# Identification of a crystal with a specified minimum direct gap among crystals that contain indium

This record covers a search among 12 crystals that contain indium for a minimum direct gap of 2.97 eV within 0.10 eV. The minimum direct gap of each candidate was calculated individually, using optB86b-vdW in VASP 6.6.1. The structures were not relaxed in these runs. They had been relaxed earlier with PBEsol. The mean atomic mass was known for each candidate in advance:

```
candidate    structure  mean atomic mass (u)
LaScInBiO6          Pm                 60.37
Sc2GaInO6           R3                 37.04
ScInN2        I4_1/amd                 46.95
Ga5InN6           P3m1                 45.62
Ga2In4As3P3         Cm                 76.37
Y3InN4          I4/mmm                 54.70
AlGa3In2P6          Cm                 54.30
YScInN3           I4mm                 48.45
In3BN4              Pm                 51.41
AlInO3            R-3c                 37.96
Al2GaInP4          R3m                 45.30
NbInO4            P2/c                 45.29
```

Earlier results for crystals that contain indium showed that those with a higher mean atomic mass mostly had a smaller minimum direct gap. This trend was used to choose the next candidate.

The initial candidate, AlGa3In2P6, yielded a minimum direct gap of 1.23 eV. With the result too low, the search moved to a lower mean atomic mass: AlInO3 (37.96 u), which gave 2.26 eV. The value was below the target. Sc2GaInO6 followed, with a lower mean atomic mass of 37.04 u, and yielded 3.97 eV. The search was closed after three runs with no crystal found. The guiding rule and the results placed the required mean atomic mass between 37.04 u and 37.96 u. No remaining candidate had a mean atomic mass in that interval. The nearest value recorded was 2.26 eV, for AlInO3.